Which of 14 crystals that contain zinc has a shear modulus of 66 GPa, within 1 GPa? The shear modulus is calculated with r2SCAN in the unnamed code, one candidate at a time.

The formation energy of the candidates, taken from earlier calculations, is listed below.

| candidate | structure | formation energy (eV/atom) |
|---|---|---|
| MgHf2ZnO6 | R3 | −3.12 |
| ZnCd2Se2S | I-4m2 | −0.80 |
| ZnS | R3m | −1.00 |
| NaScZn4As4 | P2/m | −0.61 |
| ZnCu2GeTe4 | I-42m | −0.23 |
| ScZn4InO7 | P6_3/mmc | −2.04 |
| LiZn | Fd-3m | −0.21 |
| Zn2TeSe | P-4m2 | −0.68 |
| ZnCdSn2As2P2 | P1 | −0.22 |
| ZnCdPbO4 | Pmma | −1.27 |
| ZnGeAs2 | I-42d | −0.23 |
| HfZn3 | Fm-3m | −0.08 |
| Mg5ZnSe6 | P4/mmm | −1.30 |
| Mg2ZnCdO4 | P3m1 | −2.10 |

In earlier results for crystals that contain zinc, formation energy and shear modulus mostly move in opposite directions, a higher formation energy coming with lower values of shear modulus. The next candidate is chosen accordingly.

The search starts with ZnS: 35 GPa.

Too low. Moving to a lower formation energy, the next candidate is Mg2ZnCdO4 (−2.10 eV/atom), which yields 37 GPa.

That is too low, so a crystal with a lower formation energy comes next: MgHf2ZnO6, with −3.12 eV/atom. It gives 66 GPa.

The search therefore ends here with the crystal sought.